Calculations with r2SCAN, run in the unnamed plane-wave code, are used to find the volume per atom that brings the pressure of KF (CsCl type) to −1.3 GPa, allowing 0.4 GPa either way. The calculations can only be run at a fixed set of settings, however: 15.098, 15.58, 16.062, 16.543, 17.306, 18.661 and 19.109 Å³.

At 18.661 Å³, the starting point, the result is −4.4 GPa. At this point the value is too low. It is well established that a smaller volume means a higher pressure, so 17.306 Å³ is the sensible next step. It gives −2.6 GPa. A straight line through the last two runs reaches the target at about 16.33 Å³. The nearest available setting is 16.543 Å³, which gives −1.2 GPa. That lies within the tolerance, and no further runs are needed.